This entry searches 10 crystals that contain silicon for a minimum direct gap of 0.7 eV within 0.1 eV. Each candidate is calculated in turn with rVV10 in VASP. The crystal structures were relaxed beforehand with PBEsol. The candidates and their mean atomic masses, known in advance:

```
candidate           mean atomic mass (u)
In2Si2O7 (C2/m)                    36.16
SiO2 (P6_222)                      20.03
TiSiO4 (P2/c)                      23.32
Si2SnC3 (P3m1)                     35.15
CdCu2SiTe4 (I-42m)                 97.25
SiGe5C6 (P31m)                     38.61
Si7Ge5 (Pmm2)                      46.65
SiGe (Cm)                          50.36
Si4GeSnN8 (Pm)                     29.70
HfSi2C3 (P3m1)                     45.12
```

The candidates are crystals that contain silicon. Earlier results for crystals that contain silicon indicate that a higher mean atomic mass mostly comes with a smaller minimum direct gap, and this guides which candidate is tried.

1. First candidate: Si2SnC3, giving 2.6 eV.
2. Above target, so a higher mean atomic mass is needed. SiGe, at 50.36 u, gives 0.7 eV.

This matches the target of 0.7 eV within the tolerance, so the crystal is the one looked for.